Adjusting share of Se replaced by S to reach a target lattice parameter a in SiSe2 (Ibam)

This section reports on a search for the share of Se replaced by S at which SiSe2 (Ibam) attains a lattice parameter a of 5.46 Å, with a tolerance of 0.02 Å. All runs use PBE+D3(BJ) in GPAW. The available settings are limited to 0, 25, 50, 75 and 100 %, and calculations at intermediate values are not possible.

The initial run was made at 25 % and produced 5.70 Å.

As the value is too high and the direction of the dependence is not yet known, a second run followed at 0 %, with the result 5.85 Å.

A linear estimate from the last two results places the target at about 65 %. The run was made at 75 %, the closest setting available, and yielded 5.46 Å.

The search is therefore complete, having required three runs in total.